## Screening crystals that contain bismuth by formation energy

This search covers 13 crystals that contain bismuth. The goal is a formation energy of -1.39 eV/atom, within 0.09 eV/atom. Each candidate is calculated in turn with PBEsol in VASP 6.6.1. Previously calculated values of the volume per atom are shown below. Each row is one candidate.

```
candidate       structure  volume per atom (Å³)
MgBi2O6              C2/m                  13.8
TaNb3Ge4Bi2Sb2       I4mm                  19.3
BaSrBi2O6              Cm                  16.0
RuBiO3                R3c                  11.8
AlIn3BiAs3            R3m                  29.1
Bi4P4Te3S3           P2/m                  24.7
Al3BiO6                Pm                  14.2
GaFe2BiO6              R3                  10.7
Ba2TaBiSe6          Fm-3m                  29.8
TaNbBi2O8            P2/c                  15.6
Tl5BiSb4               Cm                  37.5
NaLiVBiO6              R3                  11.9
InNi3AgBi            P3m1                  15.3
```

Among crystals that contain bismuth, a larger volume per atom usually goes with a higher formation energy. The search uses this to pick the next candidate. First, Bi4P4Te3S3 is calculated. It gives 0.08 eV/atom. The result is above the target. The next candidate should have a smaller volume per atom. That is GaFe2BiO6, at 10.7 Å³, which gives -1.36 eV/atom. This crystal reaches -1.39 eV/atom within the tolerance. The search stops here.